## Which of the crystals of space group R3m reaches a chosen maximum zone-centre phonon frequency without LO shift

Which of 14 crystals of space group R3m has a maximum zone-centre phonon frequency without LO shift of 451 cm⁻¹, within 20 cm⁻¹? We calculate the maximum zone-centre phonon frequency without LO shift with rVV10 in the unnamed plane-wave code, one candidate at a time. For every candidate the mean atomic mass is already known. The table gives it.

```
candidate    mean atomic mass (u)
BiSbTeSe2                   123.3
Ga2TeSe2                     85.0
TiO2                         26.6
Al2TeSe                      65.1
InTe                        121.2
MoS2                         53.4
In2GeTe4                    116.1
SnSb2Te2Se2                 110.8
HgSnTeSe                    131.5
GeBi2Se4                    115.2
CrO2                         28.0
InGeBiTe4                   129.5
CdGeSe3                      84.4
Sc2GeS4                      41.5
```

The choice of the next candidate follows a trend seen in earlier results for crystals of space group R3m: a higher mean atomic mass mostly comes with a lower maximum zone-centre phonon frequency without LO shift. We begin with InTe, which gives 190 cm⁻¹. We are below the target and move to Al2TeSe, whose mean atomic mass of 65.1 u is lower. This gives 426 cm⁻¹. The last two results, joined by a straight line, point to a mean atomic mass of about 59.2 u. Of the candidates left, MoS2 (53.4 u) comes closest, and its calculation returns 441 cm⁻¹. Here the result agrees with the target of 451 cm⁻¹, which identifies this crystal as the one sought.